### Tuning the shear modulus of LiI (rock salt) by pressure

At which pressure does the shear modulus of LiI (rock salt) reach 25.0 GPa, within 1.0 GPa? I answer this question with calculations using PBEsol in VASP 6.6.1. Calculations are available only at the following settings: 0, 1.5, 3 and 6 GPa.

The run at 0 GPa, with which I began, gives 15.1 GPa.

I began at one end of the range of settings, and the result there was too low. All remaining candidates lie on the opposite side, so the second run uses 3 GPa. It gives 21.6 GPa.

A straight line through the last two runs reaches the target at about 4.6 GPa. The nearest available setting is 6 GPa, and there I obtain 27.4 GPa.

The search ends without a setting that satisfies the tolerance. I find the target of 25.0 GPa enclosed by the results of the neighbouring settings 3 GPa and 6 GPa, yet both miss it by too much. The closest result is 27.4 GPa, for 6 GPa. Interpolating linearly between the two, I estimate that the target would be reached at about 4.8 GPa.

The table below lists all the runs described above, in the order in which I made them.

| pressure (GPa) | shear modulus (GPa) |
|---|---|
| 0 | 15.1 |
| 3 | 21.6 |
| 6 | 27.4 |